The task: find among 8 point defects in crystals that contain sulfur one whose maximum gap near the Fermi level is 1.081 eV, within 0.060 eV. I worked through the candidates one at a time with PW91 in SIESTA.

For each candidate, the distance to the site's neighbours is known from earlier calculations. Here are the values.

| candidate | crystal structure | defect | mean distance to neighbours (Å) |
|---|---|---|---|
| CdPb3S4 | Pmmm | 8.33% Sb | 2.858 |
| CdZnS2 | P3m1 | Al-doped, cell of 36 atoms | 2.380 |
| Cd2SeS | P3m1 | 16.7% Ag | 2.638 |
| ZnS | Imm2 | 12.5% P, +0.75% biaxial strain in the (110) plane | 2.325 |
| Zn2HgS3 | P6_3mc | In-doped, cell of 36 atoms | 2.587 |
| Zn2SeS | Pmn2_1 | 25% As | 2.447 |
| MgZn2Cd3S6 | P3m1 | Li-doped, cell of 36 atoms | 2.404 |
| Zn8SeS7 | Pm | 6.25% Al | 2.345 |

Earlier results for point defects in crystals that contain sulfur show that those with a larger distance to the site's neighbours mostly have a smaller maximum gap near the Fermi level, and I used this to guide my choice.

The first candidate is CdPb3S4 with 8.33% Sb, and its maximum gap near the Fermi level comes out as 0.303 eV. Falling short of the target, I turned to a crystal with a smaller distance to the site's neighbours, In-doped Zn2HgS3 at 2.587 Å. It gives 0.529 eV. The value is too low, so the next candidate has a smaller distance to the site's neighbours: Li-doped MgZn2Cd3S6, at 2.404 Å, giving 1.595 eV. The linear estimate from the last two results is a distance to the site's neighbours of about 2.492 Å. Zn2SeS with 25% As, with 2.447 Å, is nearest among those left and gives 1.075 eV. This is the crystal I was looking for, and the search ends after four runs.